Among crystals of space group Cm that contain tin: finding a crystal with a given mean nearest-neighbour distance

Among 10 crystals of space group Cm that contain tin, we looked for one with a mean nearest-neighbour distance of 2.477 Å, within 0.020 Å. The mean nearest-neighbour distance was calculated with PBE in the unnamed plane-wave code, candidate by candidate.

Each candidate came with a known mean atomic mass, shown below.

| candidate | mean atomic mass (u) |
|---|---|
| Si4Ge2SnC | 48.5 |
| Si2Ge3Sn2C | 65.4 |
| SiGe2Sn3C6 | 50.1 |
| SiGe4Sn3 | 84.3 |
| Si7Ge4Sn | 50.5 |
| Al2SiSnO7 | 28.4 |
| Ge2Sn5C5 | 66.6 |
| Si2GeSn2C3 | 50.3 |
| Ge3Sn5 | 101.4 |
| Si2Ge4SnPb | 84.1 |

For crystals of space group Cm that contain tin, earlier data linked mean atomic mass and mean nearest-neighbour distance. A higher mean atomic mass mostly came with a larger mean nearest-neighbour distance. That guided which candidate we tried.

The first candidate was Ge2Sn5C5. Its mean nearest-neighbour distance came out as 1.984 Å.

This was too low. We picked Ge3Sn5, with a higher mean atomic mass of 101.4 u. The result was 2.672 Å.

A linear estimate placed the target at a mean atomic mass of about 91.5 u. Among the remaining crystals, SiGe4Sn3 was closest at 84.3 u. It came out at 2.546 Å.

Too high. The next candidate needed a lower mean atomic mass. Si2Ge4SnPb had 84.1 u and gave 2.500 Å.

The search ended without a match. The results so far and the search rule put the wanted mean atomic mass between 66.6 u and 84.1 u. No untried candidate lay in that range. The closest result was that of Si2Ge4SnPb, at 2.500 Å.